Using PBE in VASP 6.6.1, we search for the biaxial strain in the (100) plane at which the mean nearest-neighbour distance of Ba2YCu5S6 (C2/m) equals 2.4540 Å within 0.0007 Å. Only the settings -1.5, -0.75, 0, +0.75 and +1.5 % are available for runs.

The first run, at 0 %, gives 2.4503 Å.

It is known that stretching a crystal usually moves its atoms apart. With the value too low, the next setting is +0.75 %, and it gives 2.4538 Å.

The target, 2.4540 Å, is met within tolerance. Search complete.